## What strain along [11-20] under uniaxial stress brings SrMg2Bi2 (P-3m1) to the wanted transverse strain

At which strain along [11-20] under uniaxial stress does the transverse strain of SrMg2Bi2 (P-3m1) reach −0.6 %, within 0.1 %? Calculations with PET-OMAD-S+D3(BJ) in UPET 0.3.1 answer this. Only the settings -2.4, -1.2, +1.2 and +2.4 % are available for the runs, so the answer has to be one of these.

A first run is made at −2.4 %, and it gives 0.7 %.

The value so far is too high. Since a crystal that is stretched in one direction usually shrinks across it, the next setting to try is −1.2 %, which gives 0.4 %.

From a straight line through the two latest points, the target should be near +2.8 %. At +2.4 %, the nearest possible setting, we get −0.6 %.

The search is therefore complete after three runs, with the result within the tolerance.